## Controlling the lattice parameter a of Ta6NbC7 (R-3m) with the pressure: a worked exercise

The task is to find the pressure that brings the lattice parameter a of Ta6NbC7 (R-3m) to 3.125 Å, within 0.001 Å. Each run is a calculation with PBEsol in VASP. Only the settings 0, 3, 6 and 9 GPa are available for the calculations.

Step 1: run at 0 GPa. The value is 3.143 Å. We have a value that is too high. It is known that pressure usually shortens the lattice parameters. That points the search toward 6 GPa. With 6 GPa we obtain 3.125 Å. The value matches the target within the tolerance. The search is complete after two runs.